### Setting the pressure to obtain a target volume per atom for HfTiPb2O6 (P4/mmm)

The task is to find the pressure at which HfTiPb2O6 (P4/mmm) has a volume per atom of 13.36 Å³, to within 0.03 Å³, using calculations with MACE-MPA-0 in MACE. The set of possible settings is fixed: runs can be made at 0, 2, 4 and 8 GPa, but not at any other value.

At 0 GPa, where we start, the calculation gives 13.51 Å³.

Since the value is too high and pressure lowers the volume per atom, there is no need to test settings on the other side. The next run, at 4 GPa, produces 13.22 Å³.

A straight line through the last two runs reaches the target at about 2.1 GPa. The nearest available setting is 2 GPa, and it gives 13.36 Å³.

Since the value now falls within the tolerance, no further runs are needed, and the search finishes after three runs.